## Finding the share of Li replaced by Na that gives LiTaO3 (R-3c) a chosen band gap

At what share of Li replaced by Na does the band gap of LiTaO3 (R-3c) reach 2.95 eV, to within 0.03 eV? We answer this with calculations using PBEsol in VASP. Only the settings 0, 25, 50, 75 and 100 % are open to calculation, and no values in between can be tried.

The first run, at 25 %, gives 3.10 eV. Too high, then. One point says nothing about direction, so we add a run at 0 % and obtain 3.23 eV. By a straight-line estimate from the two latest runs, we need about 54 %. The closest setting is 50 %, which gives 2.96 eV. That is close enough to the target of 2.95 eV, so we stop.